Calculations with PET-MAD-S 1.6 in UPET are used to find the pressure at which the mean nearest-neighbour distance of Cd3Te2Se (Imm2) matches 2.6656 Å, with a tolerance of 0.0070 Å. Runs were possible at 0, 2, 4 and 8 GPa only, and the discussion below is confined to these settings.

The search begins at 0 GPa, where the result is 2.7244 Å. At 4 GPa, the calculation gives 2.6512 Å. This setting was selected because the preceding value was too high and because pressure usually brings the atoms closer together. As the target is enclosed by the results at 0 GPa and 4 GPa, the search continues at 2 GPa, which lies within this interval, and gives 2.6843 Å. It follows that none of the available settings satisfies the criterion. The target of 2.6656 Å lies between the values obtained at 2 GPa and 4 GPa, two neighbouring settings, but each deviates by more than the tolerance. The smaller deviation belongs to 4 GPa, at 2.6512 Å. By linear interpolation, the target would be reached at approximately 3.1 GPa.